## Screening crystals of four elements for a given Young's modulus

The aim is to find, among 12 crystals of four elements, one whose Young's modulus equals 52.2 GPa within 7.0 GPa. Candidates are calculated one at a time with MACE-MPA-0+D3(BJ), using MACE 0.3.16.

Earlier calculations give the volume per atom for every candidate, as listed in the following table.

```
candidate     structure  volume per atom (Å³)
SrMgFeH6          F-43m                  8.92
YScAl2O6          P-3m1                 11.10
Sc3Zn2GaO8         R-3m                 11.70
W2Mo2SeS7          P3m1                 18.12
ScIn3Cu4O8         C2/m                 13.72
MgZnGe2O6            R3                  9.99
Ca6Si2SO           C2/m                 23.49
Sc4ZrHfO10         Amm2                 13.63
SrZr2PbO6          Amm2                 14.48
Hf4TeSe6S          P3m1                 24.69
Al3Ga5In2N10         Pm                  9.73
NaLaAu4O8           I-4                 13.74
```

Earlier results for crystals of four elements show that those with a larger volume per atom mostly have a lower Young's modulus. This guides the choice of candidates. The calculation begins with ScIn3Cu4O8 and yields 94.1 GPa. Since the result exceeds the target, the next candidate has a larger volume per atom. This is W2Mo2SeS7 (18.12 Å³), which gives 102.8 GPa. With W2Mo2SeS7, the result departs further from the target, contrary to expectation. Factors other than the volume per atom therefore matter, and we continue. Since the result exceeds the target, the next candidate has a larger volume per atom. This is Ca6Si2SO (23.49 Å³), which gives 63.8 GPa. Being above the target, the result calls for a larger volume per atom. The next candidate, Hf4TeSe6S at 24.69 Å³, gives 55.6 GPa. With a result matching 52.2 GPa, this crystal is the one sought, identified after four runs.